At which share of Ag replaced by Cd does the lattice parameter b of Ag2Pt3 (C2/m) come to 4.027 Å, within 0.001 Å? Calculations with PET-MAD-S 1.6 in UPET answer this. Only the settings 0, 8.33, 12.5 and 25 % are available for this search.

At 8.33 %, the first calculation gives 4.014 Å.

This is below the target. One run does not show which way to move, so a second run follows at 25 %. It gives 4.027 Å.

This meets the target of 4.027 Å within the tolerance, so no further run follows.